Which of 15 crystals of space group P-42m has a band gap of 0.49 eV, within 0.10 eV? To answer this, the band gap is computed with PBEsol, using Quantum ESPRESSO, for one candidate at a time.

From earlier calculations, the volume per atom is known for every candidate. The values are shown below.

```
candidate	volume per atom (Å³)
Ba3CaZr4O12	14.2
YAl2GaN4	12.4
Cu8SO3	13.9
YGa2InN4	13.8
ScGaIn2N4	14.0
Zn2CdSb2	26.1
Ga5CuSe8	23.1
ZrHf3Se8	23.1
ScGaB2N4	8.9
Al2InBN4	10.2
Zn2CdAs2	21.7
Zr3HfO8	11.0
YAlGa2N4	12.6
Zn4TeSe2S	22.8
Zn2CdP2	19.4
```

Earlier results for crystals of space group P-42m indicate that the volume per atom and the band gap mostly move in opposite directions. Candidates with a larger volume per atom are therefore expected to have a smaller band gap. The search begins with YGa2InN4, and the calculation gives 0.88 eV. Since the result is above the target, a crystal with a larger volume per atom is chosen next. This is Ba3CaZr4O12, whose volume per atom is 14.2 Å³, and its result is 3.44 eV. Here the rule of thumb fails: Ba3CaZr4O12 moves the result away from the target. The volume per atom alone cannot predict the outcome, so the search proceeds. Since the result is above the target, a crystal with a larger volume per atom is chosen next. This is Zn2CdSb2, whose volume per atom is 26.1 Å³, and its result is 0.00 eV. This is too low, so the next candidate should have a smaller volume per atom: Ga5CuSe8, with 23.1 Å³. It gives 0.48 eV. This crystal meets the target of 0.49 eV within the tolerance, and the search ends after four runs.